For Mg2AsI (P3m1), I look for the biaxial strain in the (10-10) plane that brings the mean nearest-neighbour distance to 2.6802 Å, with a tolerance of 0.0020 Å. Each run is a PBEsol calculation in VASP. For this question, I am limited to -2.25, -1.5, -0.75 and 0 %.

At 0 % the calculation gives 2.6928 Å. My result is too high at this point. Since stretching a crystal usually moves its atoms apart, the next setting should be −1.5 %. It gives 2.6676 Å. A linear estimate based on the last two runs gives about −0.75 %. Since −0.75 % is the nearest setting available, I run it and find 2.6801 Å. That is close enough to the target of 2.6802 Å, and I stop after three runs.

Here, in the order in which I made them, are all the runs discussed so far.

<table>
<tr><th>strain (%)</th><th>mean nearest-neighbour distance (Å)</th></tr>
<tr><td>0</td><td>2.6928</td></tr>
<tr><td>−1.5</td><td>2.6676</td></tr>
<tr><td>−0.75</td><td>2.6801</td></tr>
</table>